Which of the crystals that contain indium meets a set formation energy

Which of 17 crystals that contain indium has a formation energy of -0.6611 eV/atom, within 0.0300 eV/atom? We calculate the formation energy one candidate at a time with LDA in SIESTA.

The table below lists the mean nearest-neighbour distance for each candidate, as known from earlier calculations.

| candidate | mean nearest-neighbour distance (Å) |
|---|---|
| In8TeSe4S3 (P3m1) | 2.624 |
| InB4PN4 (R3m) | 1.662 |
| Ga2In3Sb5 (R3m) | 2.700 |
| InSbS3 (R3m) | 2.635 |
| GaInBiAs (R3m) | 2.564 |
| InTe (zinc blende) | 2.980 |
| AlGaInAs3 (Imm2) | 2.481 |
| InP (rock salt) | 2.725 |
| ZnIn2Se4 (I-4) | 2.490 |
| InTlS2 (P6_3/mmc) | 2.753 |
| GaIn2Te4 (P3m1) | 2.778 |
| InAgSn (P3m1) | 2.873 |
| AlIn3SbAsP2 (Ima2) | 2.496 |
| Al2GaIn4P7 (R3m) | 2.424 |
| AlIn2Sb2P (I-4m2) | 2.615 |
| Ga2InAs3 (P3m1) | 2.469 |
| In2Ni (I4/mcm) | 2.672 |

Among crystals that contain indium, a larger mean nearest-neighbour distance has mostly gone with a higher formation energy in earlier results, and the search uses this as a guide.

First up is Al2GaIn4P7: -0.3190 eV/atom.

The value lies above the target. Next is InB4PN4, whose mean nearest-neighbour distance of 1.662 Å is smaller, and it gives -0.6734 eV/atom.

Here the search ends, since this is the crystal that was looked for.